Locating a crystal with a chosen gap between filled and empty levels among selenium-doped crystals that contain tellurium

This protocol describes a search through 12 selenium-doped crystals that contain tellurium for a gap between filled and empty levels of 1.17 eV, within 0.05 eV. The candidates are calculated one by one with VASP at the PBEsol level. The following table gives, for each candidate, the distance to the site's neighbours as found in earlier calculations.

\begin{tabular}{lrrr}
\hline
candidate & crystal structure & defect & mean distance to neighbours (Å) \\
\hline
Mg3Ag2Te4 & P-43m & Se-doped, cell of 36 atoms & 2.649 \\
ZnTe & zinc blende & Se-doped, cell of 32 atoms & 2.481 \\
TiRuTe & half-Heusler & Se-doped, cell of 24 atoms & 2.571 \\
MgZn5Te3S3 & P3m1 & Se-doped, cell of 36 atoms & 2.508 \\
Sn2Sb2Te5 & Cm & Se-doped, cell of 36 atoms & 2.978 \\
CdTe & zinc blende & Se-doped, cell of 32 atoms & 2.667 \\
LiSbTe2 & P-42\_1m & Se-doped, cell of 32 atoms & 2.782 \\
SbAsTe2S & R3m & Se-doped, cell of 35 atoms & 2.929 \\
WTe2 & – & Se-doped, sheet, cell of 36 atoms & 2.531 \\
PbTe & rock salt & Se-doped, cell of 32 atoms & 3.128 \\
LaBiTe2O & P4/nmm & Se-doped, cell of 30 atoms & 2.660 \\
HgCdTe2 & P-4m2 & Se-doped, cell of 32 atoms & 2.681 \\
\hline
\end{tabular}

Previous results for selenium-doped crystals that contain tellurium suggest a rule we can use here: a larger distance to the site's neighbours mostly comes with a smaller gap between filled and empty levels. We pick candidates accordingly.

We begin with Se-doped Mg3Ag2Te4. Result: 0.81 eV. That is too low, so a crystal with a smaller distance to the site's neighbours is next: Se-doped ZnTe, with a distance to the site's neighbours of 2.481 Å. It gives 1.18 eV. Hence this crystal is the one we set out to find, and the search ends.